Matching a required effective electron mass within crystals that contain strontium

I am looking for a crystal among 11 crystals that contain strontium whose effective electron mass is 0.56 mₑ, give or take 0.02 mₑ. Each candidate is calculated separately with PBEsol in FLEUR. I did not relax the structures in this step. They had been relaxed with PBE beforehand. The table below lists the minimum direct gap of each candidate from earlier calculations.

\begin{tabular}{lrr}
\hline
candidate & structure & minimum direct gap (eV) \\
\hline
Sr4Sb2O & I4/mmm & 1.1 \\
SrHfO3 & cubic perovskite & 3.9 \\
BaSrF4 & P4/mmm & 6.5 \\
Sr2ZrHfO6 & I4/m & 3.8 \\
SrCa2F6 & I4/mmm & 6.9 \\
SrCdF4 & P4/mmm & 3.9 \\
SrPbF4 & R-3m & 4.9 \\
Sr2NF & R-3m & 1.5 \\
SrMg2Bi2 & P-3m1 & 0.4 \\
Sr3CdF8 & Pm-3m & 4.7 \\
CsSrI3 & cubic perovskite & 3.7 \\
\hline
\end{tabular}

My choice follows a trend from earlier results for crystals that contain strontium: a larger minimum direct gap mostly means a larger effective electron mass. Starting with Sr2NF, I obtain an effective electron mass of 0.31 mₑ. The value lies below the target, which points to a larger minimum direct gap. The next candidate is SrHfO3, with 3.9 eV, and it yields 0.47 mₑ. From the last two runs, a straight line reaches the target at a minimum direct gap of about 5.3 eV. I took SrPbF4 (4.9 eV), the nearest one left, and got 0.61 mₑ. A straight line through the last two points gives a target minimum direct gap of roughly 4.5 eV. Among those left, Sr3CdF8 is closest at 4.7 eV, and its result is 0.58 mₑ. The result meets the target value 0.56 mₑ, so this is the crystal I was looking for.